## Searching crystals that contain magnesium for a wanted effective electron mass

There are 14 crystals that contain magnesium to choose from. We look for one with an effective electron mass of 0.313 mₑ, within 0.010 mₑ. The effective electron mass is calculated with LAK in VASP, one candidate at a time. The structures used here come from an earlier relaxation with PBE.

Previous calculations provide the band gap for all candidates. They are listed in the following table.

| candidate | structure | band gap (eV) |
|---|---|---|
| Mg2HfGeO6 | R3 | 4.652 |
| Mg2Zn5CdS8 | R3m | 2.637 |
| Mg2ZrGeO6 | R3 | 4.656 |
| Mg3ZnO4 | Cmmm | 4.182 |
| MgGeO3 | I4/mcm | 3.141 |
| MgPb3Se4 | R-3m | 1.024 |
| Mg3Zn2CdO6 | Cm | 1.982 |
| MgSiO3 | C2/c | 5.330 |
| Mg2Zn3O5 | R3m | 2.036 |
| Mg2Zn5CdTe8 | R3m | 1.636 |
| Mg2SiSnN4 | Pc | 2.958 |
| Mg2GeSnO6 | R3 | 3.905 |
| MgO | P6_3mc | 4.295 |
| MgZn2SeS2 | P3m1 | 2.648 |

Earlier data on crystals that contain magnesium help here. In these, the effective electron mass is mostly larger where the band gap is larger. This tells us which candidate to try.

We start with Mg2Zn3O5. The result is 0.275 mₑ.

The last result is too low. We therefore try Mg2Zn5CdS8, whose band gap of 2.637 eV is larger. This gives 0.237 mₑ.

The result for Mg2Zn5CdS8 moved away from the target. This goes against the rule of thumb. So the band gap is not all that counts. We continue the search. We are below the target. Next is MgGeO3, with a larger band gap of 3.141 eV. Its result is 0.318 mₑ.

This is the crystal we were looking for. The search stops here.